Calculations with PET-OMat-S in UPET 0.3.1 are used to locate the share of Nb replaced by V at which the mean nearest-neighbour distance of Nb6CoRh (Pm-3) reaches 2.40 Å to within 0.01 Å. Runs are limited to 0, 16.7, 50, 83.3 and 100 %, and no intermediate settings are available.

The first run, at 83.3 %, gives 2.43 Å. This is too high, and a single run does not show which way to go, so a second run is made at 50 %. It gives 2.51 Å. A straight line through the last two runs reaches the target at about 96 %. The nearest available setting is 100 %, which gives 2.40 Å. The result is within the tolerance of the target value, so no further runs are needed.